At which strain along [0001] under uniaxial stress does the volume per atom of MgAlInO4 (R3m) reach 11.311 Å³, within 0.010 Å³? Calculations with PBEsol in VASP answer this. Runs are possible only at -2.4, -1.2, 0, +1.2 and +2.4 %.

First run: 0 %. Result: 11.202 Å³. The current value is too low. Physics tells us that stretching a crystal usually gives it more volume. This points to +1.2 %, which gives 11.257 Å³. A linear estimate from the last two runs gives about +2.4 %. The closest setting we can use is +2.4 %. The result is 11.315 Å³. The result is close enough to 11.311 Å³. The search ends after three runs.